Finding the biaxial strain in the (10-10) plane that gives ZnCd5Se3S3 (P3m1) a chosen density

At which biaxial strain in the (10-10) plane does the density of ZnCd5Se3S3 (P3m1) reach 4.935 g/cm³, within 0.005 g/cm³? Calculations with MACE-MPA-0 in MACE 0.3.16 answer this. For this question the available settings are -2.25, -1.5, -0.75 and 0 %. No other values can be computed.

A first run is made at -2.25 %. It gives 4.997 g/cm³. It is known that stretching a crystal usually lowers its density. As the value obtained so far is too high, the search moves to -1.5 %, and the result there is 4.965 g/cm³. Drawing a straight line through the two latest points puts the target at roughly -0.80 %. At -0.75 %, the nearest available setting, the result is 4.932 g/cm³. This meets the target of 4.935 g/cm³ within the tolerance, and no further runs are needed.